The strain along [001] under uniaxial stress at which the volume per atom of GaN (zinc blende) reaches 11.441 Å³, within 0.004 Å³, was sought by calculations at the PET-OMAD-S level with UPET. Calculations can be performed only at the following settings: 0, +0.8, +1.6 and +2.4 %.

Initially, 0 % was used, and 11.384 Å³ was obtained.

So far the result is too low. It is known that stretching a crystal usually gives it more volume. Accordingly, +1.6 % is chosen as the next setting, and 11.439 Å³ is obtained.

This lies within the tolerance, and the search is ended.